We seek, among 13 crystals of three elements, a crystal whose maximum zone-centre phonon frequency without LO shift equals 989 cm⁻¹ to within 20 cm⁻¹, calculating the maximum zone-centre phonon frequency without LO shift of each candidate in turn with the unnamed plane-wave code using r2SCAN. The table below lists the mean nearest-neighbour distance of each candidate, taken from earlier calculations.

```
candidate  structure  mean nearest-neighbour distance (Å)
AlCuIr          P3m1                                 2.54
LaGaO3          R-3c                                 2.07
YInN2         P4/nmm                                 2.29
TaAl2Ru3      P4/mmm                                 2.63
LiYTe2           R3m                                 2.86
MgWO4       I4_1/amd                                 1.82
LaPtSb         P-6m2                                 2.89
PtRhIr2         P4mm                                 2.69
Al3CoAg         P3m1                                 2.47
Ta4NbC5        P-6m2                                 2.27
CuIr2W        P4/mmm                                 2.65
Ba5SeS4         C2/m                                 3.21
HfTa2C3        P-3m1                                 2.25
```

Among crystals of three elements, earlier results indicate that a larger mean nearest-neighbour distance mostly goes together with a lower maximum zone-centre phonon frequency without LO shift, which served as a guide in selecting the next candidate.

The first candidate is LaPtSb, whose maximum zone-centre phonon frequency without LO shift comes out as 184 cm⁻¹. Too low a result leads next to MgWO4, whose mean nearest-neighbour distance of 1.82 Å is smaller, and the calculation gives 998 cm⁻¹. This crystal is therefore the one that was sought, and the search ended there.